Here the task is to find, among 10 films with (110) faces that contain iodine, a crystal whose electron affinity is 3.672 eV, with a tolerance of 0.080 eV. Each candidate is calculated separately with PBE, running GPAW. Here is the band gap of each candidate, as found in earlier calculations.

| candidate | crystal structure | film | band gap (eV) |
|---|---|---|---|
| CsI(110) | CsCl type | 16.5 Å | 3.355 |
| CsRb2I3(110) | – | 10 Å, Rb at the surface | 2.999 |
| CsTlI2(110) | – | 11 Å, Tl at the surface | 2.752 |
| CsTlICl(110) | P4mm | 14.1 Å | 3.008 |
| CsKI2(110) | – | 11 Å, K at the surface | 3.301 |
| LiBiI4(110) | Imma | 9.4 Å | 1.846 |
| KI(110) | CsCl type | 15.4 Å | 3.048 |
| CsRbI2(110) | – | 11 Å, Rb at the surface | 3.343 |
| RbKIBr(110) | P4/mmm | 3.5 Å | 3.910 |
| Li5I3Cl2(110) | – | 11 Å, Cl at the surface | 2.930 |

Earlier results tell me that, for films with (110) faces that contain iodine, the electron affinity mostly goes down when the band gap goes up. This guides which candidate I try next.

1. I start with Li5I3Cl2(110), whose electron affinity comes out at 1.815 eV.
2. The value falls short, so I look for a smaller band gap and pick LiBiI4(110), at 1.846 eV. Its result is 4.391 eV.
3. That is too high, so I turn to a crystal with a larger band gap: CsTlI2(110), at 2.752 eV. It gives 3.044 eV.

I was aiming for 3.672 eV. By the guiding rule and what I have computed, the band gap of the crystal I am after should lie between 1.846 eV and 2.752 eV. None of the remaining candidates sits in that interval, so I end the search. The closest was CsTlI2(110), at 3.044 eV.